For VS2 (single layer), which strain along the line at right angles to a shortest lattice vector under uniaxial stress gives a mean nearest-neighbour distance of 2.336 Å, within 0.002 Å? Each run is a PET-OMat-S calculation in UPET 0.3.1. Only the following settings are available: -3, -1.5, 0, +1.5 and +3 %.

First run: 0 %, giving 2.364 Å. Because stretching a crystal usually moves its atoms apart and the current value is too high, the next setting to try is -3 %. This yields 2.335 Å. That meets the tolerance, and the search stops after two runs. Exactly 2.336 Å lies at roughly -2.90 %, by interpolation between the runs.